### Worked exercise: searching sheets that contain bismuth for a given electron affinity

Our target is an electron affinity of 3.95 eV, with a tolerance of 0.03 eV. The candidates are 10 sheets that contain bismuth. We compute their electron affinities one by one with PBE+D3(BJ) in GPAW 26.7.0.

For each candidate, the mean nearest-neighbour distance is known from earlier work. We list them here.

```
candidate	form	mean nearest-neighbour distance (Å)
Bi5SbTe9	2 layers	3.06
Bi4Te2Se3S	2 layers	2.92
MnBi2Te4	parallel, Te over a deeper Te	2.97
Bi2Te2S	parallel, Te over Te	3.00
Bi2Sb4Te6Se3	single layer	2.98
Bi4Se3S3	2 layers	2.81
BiI3	4 layers	3.09
LiBiCl4	2 layers	2.63
Bi2Te3	parallel, Te over Bi	3.09
InBiTeSe2	single layer	2.87
```

Among sheets that contain bismuth, a larger mean nearest-neighbour distance mostly goes with a smaller electron affinity. This is known from earlier results. It helps us choose the next candidate.

We start with LiBiCl4. The calculation gives 4.58 eV.

The last result lies above the target. We pick InBiTeSe2, since its mean nearest-neighbour distance of 2.87 Å is larger. Its result is 4.83 eV.

For InBiTeSe2, the value went the wrong way. So the mean nearest-neighbour distance does not fully determine the outcome. The search goes on. We are above the target. We therefore move to a larger mean nearest-neighbour distance. The candidate BiI3 has 3.09 Å and gives 3.95 eV.

The tolerance is met. We have found the crystal after three runs.